A crystal of specified formation energy from crystals that contain niobium

Among 14 crystals that contain niobium, one with a formation energy of -2.53 eV/atom, within 0.10 eV/atom, is sought. Candidates are calculated one at a time with MACE-MPA-0 in MACE.

The table lists the mean nearest-neighbour distance of each candidate, as obtained in earlier calculations.

```
candidate            mean nearest-neighbour distance (Å)
Sr2NbBiO6 (Amm2)                                   2.054
NbRu3O8 (R-3)                                      2.019
Li2Nb2ZnO7 (I4/mmm)                                2.053
Sr4ScNbO8 (C2/m)                                   2.157
Nb5Te4 (I4/m)                                      2.817
RbKNb2O6 (I4mm)                                    2.120
ZrTi2NbN4 (R3m)                                    2.177
HfTi2NbO8 (Pm)                                     1.982
TiNbO4 (I-4m2)                                     2.012
TiTaNb2 (P4mm)                                     2.852
Nb4CoP (P4/mcc)                                    2.597
NbAs2 (Pa-3)                                       2.573
Na2NbAuO4 (P-6m2)                                  2.080
NbSnPb2S6 (P4/mmm)                                 2.627
```

Among crystals that contain niobium, those with a larger mean nearest-neighbour distance have mostly had a higher formation energy in earlier results, and the choice of candidates follows this. For TiNbO4, the first candidate, the formation energy is -2.90 eV/atom. To bring the value up, RbKNb2O6 with a larger mean nearest-neighbour distance (2.120 Å) is calculated next: -2.56 eV/atom. The value falls inside the tolerance, so the search stops with this crystal.